**Finding the share of In replaced by Al that gives InP (zinc blende) the wanted maximum zone-centre vibration frequency**

We look for the share of In replaced by Al that gives InP (zinc blende) a maximum zone-centre vibration frequency of 314.99 cm⁻¹, within 6.00 cm⁻¹. Each run is a PBEsol calculation in VASP 6.6.1. The available settings are 0, 25, 50, 75 and 100 %. No other values can be used.

At 25 %, the first run gives 393.28 cm⁻¹. The value is too high. We do not yet know the direction. A second run at 75 % gives 423.08 cm⁻¹. The last step went the wrong way. So we try 0 %, on the other side. This gives 317.18 cm⁻¹. This is close enough to 314.99 cm⁻¹. We stop after three runs.